Among 9 films that contain phosphorus, one with an ionisation energy of 5.151 eV, within 0.020 eV, was to be found. Candidates were calculated one at a time with PBEsol in Quantum ESPRESSO 7.5.

Listed below is the band gap of each candidate, taken from earlier calculations.

| candidate | crystal structure | film | band gap (eV) |
|---|---|---|---|
| GaAlP2(11-20) | R3m | 7.7 Å | 1.211 |
| Ga2PN(11-20) | P3m1 | 3.5 Å | 2.277 |
| In5As4P(11-20) | R3m | 8.6 Å | 0.907 |
| GaIn2As2P(11-20) | P3m1 | 6.2 Å | 0.372 |
| In3As2P(110) | – | 13 Å, P at the surface | 0.550 |
| GaPN2O(010) | Cm | 8.8 Å | 2.817 |
| Ga4InAs2P3(010) | Cm | 7.9 Å | 1.051 |
| B3AsP2(110) | – | 10 Å, As at the surface | 0.394 |
| Al6SbAs3P2(010) | Cm | 12.1 Å | 0.651 |

In the search, use was made of earlier results for films that contain phosphorus, which show that a higher ionisation energy is mostly found together with a larger band gap. First, GaAlP2(11-20) was calculated, with a result of 5.582 eV. To bring the result down, Al6SbAs3P2(010) was taken next, as its band gap of 0.651 eV is smaller. It gave 5.133 eV. With this value the target of 5.151 eV is reached within the tolerance, and this crystal was taken as the answer after two runs.